## Search over pressure for a wanted density in CoSi2 (fluorite)

Which pressure brings the density of CoSi2 (fluorite) to 5.245 g/cm³ within 0.007 g/cm³? r2SCAN runs in VASP decide it. Only 0, 1.5, 3, 4.5 and 6 GPa are available as settings.

Beginning at 0 GPa: 5.096 g/cm³. Because pressure raises the density and the current value is too low, 1.5 GPa is tried next. It gives 5.135 g/cm³. By a linear estimate the target lies at about 5.7 GPa. Next run at 6 GPa, the nearest setting: 5.243 g/cm³. This is within tolerance, and the search ends after three runs.